ScVSi2 (Pmn2_1): the biaxial strain in the (001) plane that gives a strain normal to the plane of 0.581 % within 0.100 % is sought. Each run uses PBE in VASP. Only -2, -1, +1 and +2 % are open for calculation.

The starting run, at -2 %, yields 1.265 %. As a crystal that is stretched in a plane usually gets thinner across it, a value that is too high calls for a step toward -1 %. That run gives 0.616 %. Close enough to the target of 0.581 %. Search finished.